For AlInO3 (R3m), the biaxial strain in the (0001) plane required to bring the band gap to 3.084 eV, within 0.030 eV, was established by a series of r2SCAN calculations with GPAW. The crystal structures had been relaxed beforehand with PBEsol. Only the settings -2.4, -1.2, 0, +1.2 and +2.4 % could be sampled in the calculations.

The search was started at 0 %, where 2.942 eV was found. A second run at -2.4 % was made to determine the direction, since the first value was too low. It yielded 3.223 eV. From a straight line through the two most recent points, the target is expected at about -1.2 %. The run at -1.2 %, the nearest available setting, yielded 3.086 eV. With this value, the target is reproduced within the tolerance, and the search was terminated.